The aim is the strain along [0001] under uniaxial stress at which TiNbN2 (P-6m2) has a Fermi velocity of 3.706 ×10⁵ m/s, within 0.004 ×10⁵ m/s. Runs with PBEsol in VASP are used to find it. Runs are available only at 0, +1, +2 and +3 %.

The run at +3 % comes first and gives 3.668 ×10⁵ m/s. The starting setting lay at the limit of the range, and its value was below the target. All remaining candidates lay on one side of it. +1 % was tried next and gave 3.731 ×10⁵ m/s. By a straight line through the two latest values, the target lies at about +1.8 %. At +2 %, the nearest setting, the result is 3.705 ×10⁵ m/s. The target of 3.706 ×10⁵ m/s is met within the tolerance, and the search is complete.